Which of 11 crystals of space group Immm has an effective electron mass of 0.06 mₑ, within 0.01 mₑ? The effective electron mass is calculated one candidate at a time with PBEsol in VASP 6.6.1. The band gap of each candidate is known from earlier calculations:

```
candidate	band gap (eV)
Rb6TeSe2	1.82
ZrHf2SnO8	2.61
Sc2Ga2InN5	1.20
Na9SbP2	0.55
K3Na2Cl5	4.93
Si2SnCO8	2.65
SiGeSn6O16	1.02
SrZn2O3	1.25
KAg2Cl3	1.45
NaLiCu2Se2	0.82
Al2GaN3	2.63
```

The choice is guided by earlier results for crystals of space group Immm. In these, the effective electron mass is mostly larger where the band gap is larger.

The first candidate is Rb6TeSe2. Its effective electron mass comes out at 0.30 mₑ. Too high. Next is Na9SbP2, whose band gap is smaller at 0.55 eV. The result is 0.07 mₑ. This is the crystal sought. The search ends after two runs.